For SrTl (CsCl type), the biaxial strain in the (001) plane is to be found at which the mean nearest-neighbour distance equals 3.540 Å to within 0.002 Å. The question is answered by calculations with r2SCAN, using GPAW 26.7.0. No settings other than -1.2, 0, +1.2 and +2.4 % were considered in the calculations.

The value obtained in the first run, at 0 %, is 3.522 Å. The next run used +2.4 %, which gave 3.555 Å. This setting was chosen on the side indicated by physics, since stretching a crystal usually moves its atoms apart and the preceding value was too low.

By a linear estimate from the last two runs, the target lies at about +1.3 %. The run is made at the nearest available setting, +1.2 %, and gives 3.540 Å. The target 3.540 Å is thereby reached within the tolerance, and no further runs were made.